Finding the share of Si replaced by Ge that gives Pd3PtSi4 (Cmc2_1) a set formation energy

The formation energy of Pd3PtSi4 (Cmc2_1) depends on the share of Si replaced by Ge. We look for the setting that gives -0.5686 eV/atom, within 0.0050 eV/atom. Each run uses PET-OMat-S in UPET 0.3.1. Only a fixed set of settings is available: 0, 25, 50, 87.5 and 100 %.

The search starts at 50 %, with a result of -0.5018 eV/atom. Too high. To find the direction we need a second point. At 25 % the result is -0.5248 eV/atom.

We are closer but not there. So we continue to 0 % and get -0.5668 eV/atom. This is close enough. We end the search here.